Runs with EAM in LAMMPS are used to find the share of Ag replaced by Cu at which Ag (hcp) has a mean nearest-neighbour distance of 2.67 Å, to within 0.02 Å. Calculations are available only at the following settings: 0, 25, 50, 87.5 and 100 %.

The first setting tried is 100 %, and the value there is 2.55 Å. With the first value too low at an end of the available range, all remaining settings lie on one side of it. Next comes 87.5 %, at which the result is 2.57 Å. On a straight line through the two latest runs, the target falls at about 25 %. At 25 %, the nearest setting, the value is 2.79 Å. Drawing a straight line through the last two results gives about 59 % for the target. The run is made at 50 %, the nearest available setting, and yields 2.68 Å. This value is acceptable, being within the tolerance, and the search concludes with four runs in all.